Co2NiRh (Pmm2): determination of the strain along [010] under uniaxial stress that yields a target transverse strain

For Co2NiRh (Pmm2), the strain along [010] under uniaxial stress is varied until the transverse strain comes within 0.060 % of -0.548 %, with each setting calculated in VASP at the PBE level. Runs are restricted to the settings -2.4, -1.2, +1.2 and +2.4 %.

Starting at -1.2 %, the first result is 0.328 %.
So far the result is too high. It is known that a crystal that is stretched in one direction usually shrinks across it. The search is therefore moved to +2.4 %, and -0.563 % is obtained.
This is within the tolerance around the target of -0.548 %, and the search is ended after two runs.